The aim was a volume per atom of 11.899 Å³ for MnFeNi6 (P4/mmm), within 0.030 Å³, by adjusting the biaxial strain in the (110) plane. All runs were MACE-MPA-0 calculations in MACE 0.3.16. We can run at 0, +1.2, +2.4 and +3.6 %, but not at anything in between or beyond those.

To begin with I did a run at 0 % and got 11.301 Å³. Because stretching a crystal usually gives it more volume, a value that is too low tells you which side of the range to search. I therefore went to +2.4 % and got 11.678 Å³.

Going by a straight line through the two most recent runs, the target should lie near +3.8 %. I used the nearest available setting, +3.6 %, which gave 11.882 Å³. That falls within the tolerance, so no further runs were needed.